For MnNiSb (half-Heusler), the pressure giving a maximum atomic spin moment of 3.572 μB (within 0.008 μB) is determined by PBEsol calculations in VASP 6.6.1. Only the settings 0, 5, 10, 15 and 20 GPa are accessible to the calculations.

The run at 0 GPa comes first and gives 3.614 μB. With the value of the first run too high at the extreme setting, the search can proceed in one direction only. It continues with 5 GPa, giving 3.570 μB. This lies within the tolerance, and the search is complete. Exactly 3.572 μB corresponds, by interpolation, to about 4.77 GPa.